## Which biaxial strain in the (0001) plane puts the volume per atom of TiMoS4 (P-6m2) where I want it

I am searching for the biaxial strain in the (0001) plane that brings the volume per atom of TiMoS4 (P-6m2) to 18.61 Å³, within 0.04 Å³. Each run is a rev-vdW-DF2 calculation in VASP. For this, I am restricted to runs at -1, 0, +1 and +2 %.

Starting at 0 %, I get 18.33 Å³. Result is too low. From physics, stretching a crystal usually gives it more volume. Next I ran +1 %, and it gave 18.62 Å³.

This is within tolerance, so the search ends after two runs. Exactly 18.61 Å³ would come at about +0.97 %, interpolating between runs.